Question: at which isotropic strain does the pressure of PtS2 (CdI2 type) reach -1.9 GPa, within 0.2 GPa? I answer it with PBEsol calculations in the unnamed plane-wave code. My calculations are restricted to -1.66, -0.31, +0.46, +0.6 and +2.88 %, so the answer has to come from those runs.

First run at +0.46 %: -1.4 GPa. The last result is too high, and compressing the lattice raises the pressure. I therefore chose +0.6 % as the next setting. Result: -1.8 GPa. This is close enough to -1.9 GPa, and the search ends.